Among 13 crystals of space group P-43m that contain nitrogen, I searched for one with a band gap of 0.571 eV, to within 0.100 eV, calculating candidates one by one with PBE in FLEUR. The crystal structures were relaxed beforehand with PBEsol, not with the method used here.

The candidates and their mean atomic masses, which are already known:

| candidate | mean atomic mass (u) |
|---|---|
| GaAl3N4 | 26 |
| AlB3N4 | 14 |
| Al3BN4 | 18 |
| Cu4BrN | 58 |
| Ga3InN4 | 48 |
| Y3AlN4 | 44 |
| InB3N4 | 25 |
| AlIn3N4 | 53 |
| Ga3AlN4 | 37 |
| YGa3N4 | 44 |
| ScB3N4 | 17 |
| GaIn3N4 | 59 |
| Ga3SbN4 | 48 |

In earlier results for crystals of space group P-43m that contain nitrogen, the mean atomic mass and the band gap mostly move in opposite directions, with a higher mean atomic mass usually meaning a smaller band gap. This guides my choice. The first candidate is AlB3N4, and its band gap comes out as 3.602 eV. To bring the value down I go to a higher mean atomic mass: Ga3InN4 at 48 u gives 1.035 eV. Going by a straight line through the last two results, the target lies near a mean atomic mass of 54 u. The closest remaining candidate is AlIn3N4, at 53 u, which gives 0.539 eV. That matches the target of 0.571 eV, so the search ends here after three runs.